### A target electron affinity among films with (110) faces

Calculations with LDA in VASP search 12 films with (110) faces for an electron affinity of 1.11 eV, within 0.10 eV. One candidate is calculated at a time. Earlier calculations give the band gap of each candidate. The table below lists them.

```
candidate	crystal structure	film	band gap (eV)
CsKO(110)	half-Heusler	11.7 Å	1.15
SiO2(110)	rutile	14.7 Å	3.84
SrF2(110)	fluorite	10.0 Å	5.69
AgGaS2(110)	I-42d	7.9 Å	1.69
Ga2S3(110)	Imm2	13.7 Å	2.15
AlP(110)	zinc blende	9.6 Å	0.92
BeSe(110)	zinc blende	7.2 Å	2.41
InCuTe2(110)	I-42d	8.7 Å	0.76
InAs(110)	zinc blende	10.7 Å	0.60
GaN(110)	zinc blende	11.0 Å	1.66
In5Sb3P2(110)	–	11 Å, P at the surface	0.32
GaCuSe2(110)	I-42d	3.9 Å	1.87
```

The search was guided by earlier results for films with (110) faces. In these, the electron affinity is mostly smaller where the band gap is larger.

InCuTe2(110) is calculated first. Its electron affinity comes out as 4.09 eV. This lies above the target. A larger band gap is needed. SiO2(110) has 3.84 eV and gives 4.33 eV. SiO2(110) does not follow the rule of thumb. Its result lies further from the target. Other factors besides the band gap play a part. The search continues. To bring the value down we choose a larger band gap: SrF2(110) has 5.69 eV and gives 1.06 eV. This is the crystal that was looked for. No further crystals were checked.